Tuning the ionisation energy of BiSbTe3 (single layer) by biaxial strain in its plane

Find the biaxial strain in its plane at which BiSbTe3 (single layer) has an ionisation energy of 5.32 eV, within 0.02 eV. The runs use PBE+D3 in CP2K 2026.2. Runs are possible only at -3, -1.5, 0, +1.5 and +3 %.

Start at 0 %: the result is 5.25 eV. One run below the target fixes no direction, so a second is made at -3 %, giving 4.94 eV. Moving this way made things worse. A run at +1.5 %, on the other side, gives 5.33 eV. This matches 5.32 eV within the tolerance, which ends the search.

The complete sequence of runs is given in the table that follows.

| strain (%) | ionisation energy (eV) |
|---|---|
| 0 | 5.25 |
| -3 | 4.94 |
| 1.5 | 5.33 |